Adjusting strain along [100] under uniaxial stress to reach a target uniaxial stress in NiPd2IrGe2 (P-4m2)

For NiPd2IrGe2 (P-4m2), the strain along [100] under uniaxial stress is varied until the uniaxial stress comes to -2.1 GPa within 0.2 GPa, with each run calculated by PBEsol in VASP. The available settings are -2.4, -1.2, +1.2 and +2.4 %, and runs at settings in between are not possible.

At +1.2 %, the first result is 1.2 GPa.

So far the result is too high. It is known that more stretching needs more tensile stress. Following this, the search moves to -2.4 % and obtains -2.1 GPa. With this result inside the tolerance, no further runs are needed.